The question here is which pressure gives Al2O3 (R-3c) a band gap of 6.4 eV, to within 0.1 eV. Calculations with PBEsol, run in VASP, are used to answer it. Within this protocol, a run can be made at each of 0, 2, 4 and 8 GPa, and at no setting outside this list.

The first run, at 0 GPa, gives 6.0 eV.
The starting setting was the most extreme one available, and the value it produced was too low. It follows that the answer must lie among the settings on one side only. The next step therefore takes 4 GPa, with the result 6.2 eV.
A linear estimate from the last two points puts the target near 8.0 GPa, so the run is made at 8 GPa, the closest setting available, and gives 6.4 eV.
The deviation from the target is now within the tolerance. The search therefore ends after three runs.